The density of states near the Fermi level of ScInPI (P4mm) as a function of pressure

The aim was to find the pressure at which the density of states near the Fermi level of ScInPI (P4mm) came to 0.131 states/eV per atom, within 0.010 states/eV per atom. The runs used LDA (VWN) in FLEUR. Before these calculations, the crystal structures had been relaxed with rev-vdW-DF2. Only a fixed set of settings was available for the simulations: 0, 1.5, 3 and 4.5 GPa.

Starting at 4.5 GPa, the calculation returned 0.379 states/eV per atom. The first run had used the setting at one end of the range, and its value came out too high. That left only settings on one side, so the next run used 1.5 GPa, which gave 0.130 states/eV per atom. With that, the target of 0.131 states/eV per atom was met, and the search stopped.